Calculations with the unnamed code at the PBE level were carried out candidate by candidate to find which of 13 crystals of space group P-3m1 has a longitudinal speed of sound of 6.993 km/s within 0.100 km/s. The mean nearest-neighbour distance of each candidate is known from earlier calculations and is listed in the following table.

```
candidate     mean nearest-neighbour distance (Å)
La2YAl3O9                                    2.04
YIn2N3                                       2.39
NiPtSn2                                      2.65
Fe3Co2Ni                                     2.46
Pb3Te2S                                      3.16
Y2O3                                         2.28
Cd2PbSe2S                                    2.87
Mn2NiO3                                      2.17
SnSiO4                                       1.74
TaNbN2                                       2.23
SnPb2S3                                      2.97
BaSr2MgGe2O8                                 1.95
HfMoN2                                       2.23
```

The choice among the candidates is guided by earlier results for crystals of space group P-3m1, in which a larger mean nearest-neighbour distance mostly came with a lower longitudinal speed of sound. A first calculation for HfMoN2 gives 6.875 km/s. The value lies below the target, and the next candidate, Mn2NiO3, has a smaller mean nearest-neighbour distance of 2.17 Å. It yields 6.292 km/s. Contrary to the rule of thumb, the result for Mn2NiO3 moved away from the target, which shows that the mean nearest-neighbour distance alone does not determine the outcome. Being too low, this led us to a candidate with a smaller mean nearest-neighbour distance, namely BaSr2MgGe2O8 (1.95 Å), for which the calculation gives 5.577 km/s. The result for BaSr2MgGe2O8 runs counter to the rule of thumb and lies further from the target, so the mean nearest-neighbour distance does not settle the matter by itself. As the result is too low, SnSiO4 was taken next because of its smaller mean nearest-neighbour distance, 1.74 Å, and it gives 7.050 km/s. As this value agrees with 6.993 km/s within the tolerance, this is the crystal sought, and the search ends here.